### The mean nearest-neighbour distance of crystals of space group Immm: looking for a match

Here we ask which of 11 crystals of space group Immm comes within 0.03 Å of a mean nearest-neighbour distance of 2.77 Å. Calculations with PBEsol in VASP 6.6.1 are run for one candidate after another.

The following table gives the known mean atomic mass for every candidate.

```
candidate    mean atomic mass (u)
Co4Ni                          59
Sr2Hf2SiCl5                    74
Hg2PbTeSe2                    149
Zr2Hf3CN4                      79
Ag3H2S                         60
V3B4                           28
Zr2SN2                         49
Ag5I2Cl3                       90
KNi2Sb2P2                      66
Ag5Br2Cl3                      81
V3GeS8                         40
```

Among crystals of space group Immm, a higher mean atomic mass usually goes with a larger mean nearest-neighbour distance, according to earlier results. This helps us decide which candidate to try next.

The search opens with Hg2PbTeSe2, whose calculated mean nearest-neighbour distance is 2.84 Å.

The result is above the target. We therefore move to a lower mean atomic mass and try Ag5I2Cl3 (90 u), which gives 2.76 Å.

This is the crystal we were looking for.